The aim here is to find the pressure at which ScAuCl4 (C2/m) has a volume per atom of 22.52 Å³, within 0.30 Å³. The calculations use PBE+D3(BJ) in VASP. The available runs cover 0, 1.5, 3 and 6 GPa, and nothing in between or beyond.

The first run, at 6 GPa, gives 20.77 Å³. The value so far is too low. Since pressure lowers the volume per atom, the next setting to try is 3 GPa, which gives 22.33 Å³. That result is within the tolerance, which ends the search.